# Choosing among films that contain cobalt by their net spin moments per atom

Problem: find a crystal among 10 films that contain cobalt with a net spin moment per atom of 0.26 μB, within 0.05 μB. Method: calculate the net spin moment per atom with r2SCAN in VASP, candidate by candidate. The structures used here come from an earlier relaxation with PBEsol.

For each candidate the density of states near the Fermi level is already known from earlier calculations:

```
candidate,crystal structure,film,DOS within 0.2 eV of the Fermi level (states/eV per atom)
FeCo2Ni2Pt(001),–,"10 Å, Fe at the surface",0.85
CoCuPt(11-20),P3m1,4.0 Å,0.77
CdCoIrSi(110),P4mm,8.0 Å,0.41
Ta5Al6Co9(0001),–,"10 Å, Al at the surface",0.36
AlCoCu(110),half-Heusler,7.7 Å,0.47
CoS2(001),Pa-3,10.8 Å,0.27
Co3Pd2Ir(100),–,"8 Å, Ir at the surface",0.83
FeCo2Si(110),Heusler,7.8 Å,0.44
Co4Rh(110),I4/m,7.9 Å,0.84
Co3Ni2(001),C2/m,3.9 Å,1.15
```

Earlier results for films that contain cobalt show that those with a higher density of states near the Fermi level mostly have a larger net spin moment per atom. This guides the choice.

First, Co3Ni2(001) is calculated. The result is 1.44 μB. Since the value is too high, we choose AlCoCu(110), whose density of states near the Fermi level is lower, at 0.47 states/eV per atom. Its result is 0.56 μB. The result is above the target. We therefore turn to a crystal with a lower density of states near the Fermi level, namely Ta5Al6Co9(0001) (0.36 states/eV per atom), and obtain 0.19 μB. A straight line through the last two results puts the target at a density of states near the Fermi level of about 0.38 states/eV per atom. Among the remaining candidates, CdCoIrSi(110) comes nearest, with 0.41 states/eV per atom, and gives 0.24 μB. Since this result lies within the tolerance, this crystal is the one sought.